The task: find the pressure that gives ZrTiPd2Sn2 (P-4m2) a lattice parameter c of 6.273 Å, within 0.004 Å. We calculate with r2SCAN in VASP. Our data set gives results at 0, 2, 4 and 6 GPa only.

Run one uses 4 GPa and yields 6.215 Å.

Physics points the way here: pressure usually shortens the lattice parameters. With the value too low, we pick 0 GPa. The result is 6.275 Å.

This meets the target of 6.273 Å. The search ends.

To hit 6.273 Å exactly, the setting would be about 0.13 GPa, by interpolation between the runs.